## LaYAl2O6 (I-42m): adjusting strain along [100] under uniaxial stress to reach a chosen minimum direct gap

Task for LaYAl2O6 (I-42m): tune the strain along [100] under uniaxial stress until the minimum direct gap hits 4.236 eV, within 0.006 eV. All runs use r2SCAN in the unnamed code. The structures come from an earlier relaxation with PBEsol, a different method from the one used here. The only settings we can calculate are -1.6, -0.8, 0, +0.8 and +1.6 %.

We start at 0 % and get 4.219 eV. That is too low, and one run does not show which way to go. A second run at +0.8 % gives 4.234 eV. The value is close enough to 4.236 eV, so the search closes after two runs.